Target: a mean nearest-neighbour distance of 2.570 Å for ZnPbSe2 (P-6m2), within 0.002 Å. To get there, the pressure is changed and each run is calculated in VASP 6.6.1 with rev-vdW-DF2. We can set up runs at 0, 0.5, 1, 1.5 and 2 GPa and at no other setting.

The first setting tried is 0 GPa, which gives 2.596 Å.
Pressure usually brings the atoms closer together. With the value too high, that points to 1 GPa as the next setting. Result: 2.570 Å.
Close enough to 2.570 Å. Stopped after two runs.